# Finding the isotropic strain that gives Se (P3_121) the wanted volume per atom

Calculations with r2SCAN in the unnamed plane-wave code were used to determine the isotropic strain for which Se (P3_121) reaches a volume per atom of 34.4 Å³, within 0.2 Å³. The available runs are restricted to -1.55, -1.42, -0.33, 0, +0.51, +0.71, +2.86, +4.95 and +5.55 %, and intermediate settings were not computed.

We started at +2.86 %, which gives 31.8 Å³. Given that a stretched lattice has more volume per atom, a value that is too low points toward +4.95 %, and the run there gave 33.8 Å³.

From a straight line through the two latest points, the target should lie at about +5.58 %. The closest setting, +5.55 %, gives 34.4 Å³. This is within the tolerance, which ends the search after three runs.

The table below lists all runs described above, in the order in which they were made.

| strain (%) | volume per atom (Å³) |
|---|---|
| 2.86 | 31.8 |
| 4.95 | 33.8 |
| 5.55 | 34.4 |